Here the task is to find the strain along [0001] under uniaxial stress that brings the density of CuSn (NiAs type) to 8.48 g/cm³, with a tolerance of 0.01 g/cm³. The runs are done with PBEsol in the unnamed plane-wave code. The runs I have available cover -4.5, -3, -1.5 and 0 % and nothing in between.

My first calculation is at 0 %. It gives 8.28 g/cm³. So far the result is too low, and I know that stretching a crystal usually lowers its density. That points me to −1.5 %. It gives 8.34 g/cm³. If the value changed linearly, the target would be reached at about −5.0 %. The closest available setting is −4.5 %. It gives 8.48 g/cm³. This is near enough to 8.48 g/cm³, and the search is finished.